Using HSE06@PBE in GPAW 26.7.0, we look for the pressure that brings the band gap of BaClF (P4/nmm) to 6.68 eV, with a tolerance of 0.02 eV. The atomic positions and cell shapes were relaxed in advance, using PBEsol. The available settings are limited to 0, 1.5, 3 and 6 GPa.

The first run, at 1.5 GPa, gives 6.77 eV. Too high so far. To see which way the value moves, we make a second run at 6 GPa, which gives 6.61 eV. Drawing a straight line through the last two results, we expect the target near 4.0 GPa. We take the closest available setting, 3 GPa, and get 6.72 eV. The search ends without a match. The target of 6.68 eV falls between the results of the neighbouring settings 3 GPa and 6 GPa, yet both miss it by more than the tolerance. Of the two, 3 GPa comes closest with 6.72 eV. Drawing a straight line between them puts the target at about 4.1 GPa.